## Matching a target electron affinity within films with (010) faces

Which of 11 films with (010) faces has an electron affinity of 2.518 eV, within 0.070 eV? The electron affinity is calculated for one candidate at a time with PBEsol in GPAW 26.7.0. The following values of band gap come from earlier calculations on the candidates.

```
candidate        crystal structure              film  band gap (eV)
SrCl2(010)                    Pnnm            10.0 Å           4.98
HfTiO4(010)                 P2_1/m             3.8 Å           4.15
ZrTiO4(010)                 P2_1/m             7.7 Å           3.80
SiGeN2O(010)                    Cm             7.5 Å           1.63
ZnCd2SeS2(010)                Imm2             6.1 Å           1.61
Si2Ge(010)                    Imma   5.8 Å, H-capped           1.30
HgPb3Te3Se(010)               Amm2            18.2 Å           0.47
Sr2CN2Cl2(010)                C2/m             8.5 Å           3.29
SiGe2Sn(010)                  Fmm2  14.8 Å, H-capped           0.27
ZnCdHgTe3(010)                Imm2             4.5 Å           1.61
AlGa2Sb2As(010)               Imm2             4.2 Å           1.07
```

For films with (010) faces, earlier results suggest that the electron affinity is mostly smaller where the band gap is larger. The choice of candidates follows this trend.

For the first candidate, ZnCd2SeS2(010), the result is 3.908 eV. That is too high, so a crystal with a larger band gap comes next: ZrTiO4(010), whose band gap is 3.80 eV. It gives 3.623 eV. To bring the value down, a crystal with a larger band gap is chosen: SrCl2(010), at 4.98 eV. It gives 2.503 eV. The search ends with SrCl2(010), whose value of 2.503 eV is close enough to 2.518 eV, after three runs.